There are 9 crystals that contain cadmium to choose from. We want one with a density of 4.3 g/cm³, give or take 0.1 g/cm³. Each candidate is calculated in turn with Stillinger-Weber in LAMMPS. Here are the candidates with their mean atomic mass, which is already known.

| candidate | structure | mean atomic mass (u) |
|---|---|---|
| Cd5SeS4 | Cm | 77 |
| Zn5CdS6 | P31m | 53 |
| Zn2CdSe2S | P3m1 | 72 |
| CdSe | R3m | 96 |
| Zn5CdTe2Se3S | Cm | 80 |
| Cd4HgSe5 | Cm | 105 |
| Zn2Cd2TeSe2S | P31m | 84 |
| Cd2SeS | P6_3mc | 84 |
| ZnCdHg2Te4 | P-42m | 136 |

Among crystals that contain cadmium, a higher mean atomic mass mostly goes with a higher density, according to earlier results. The search uses this to pick the next candidate. First up is Cd5SeS4, with a density of 5.0 g/cm³. Too high. Zn5CdS6 has a lower mean atomic mass, namely 53 u, so it comes next. It gives 4.3 g/cm³. So the search has found its crystal. It took two runs.